The aim was a lattice parameter a of 7.4207 Å for Sn2SeS3 (R-3m), within 0.0200 Å, by adjusting the share of Sn replaced by Ge. All runs were PET-OMAD-S calculations in UPET 0.3.1. The set-up only allows runs at 0, 25, 50, 75 and 100 %, so I can't check any intermediate values.

The first run, at 100 %, gave 6.9659 Å. The first run used a setting at one end of the range, and its result was too low. That leaves only the settings on one side, so I tried 75 % next, which gave 6.9869 Å. Still short of the target, though heading the right way, so I pushed on to 50 % and got 7.1163 Å. The change was in the right direction, only too small. The next run, further on at 25 %, gave 7.2343 Å. The last step helped but fell short, so the next run went further, to 0 %. The result was 7.4251 Å. That falls within the tolerance, so no further runs were needed.

I've listed every run below in the order it was carried out.

```
share replaced (%)   a (Å)
100                 6.9659
75                  6.9869
50                  7.1163
25                  7.2343
0                   7.4251
```